This search looks for the pressure that gives Co2Cu4PdPt (P4mm) a density of 11.91 g/cm³ ± 0.04 g/cm³. The runs are made with CHGNet 0.3.0 in the chgnet package. The available settings are limited to 0, 5, 10 and 15 GPa.

The first run, at 0 GPa, gives 11.05 g/cm³. So far the value is too low. It is known that pressure raises the density. This points to 5 GPa as the next setting. The result is 11.36 g/cm³. The linear estimate from the last two runs is about 13.9 GPa. The next run uses the nearest available setting, 15 GPa, and gives 11.89 g/cm³. This meets the target of 11.91 g/cm³. The search took three runs.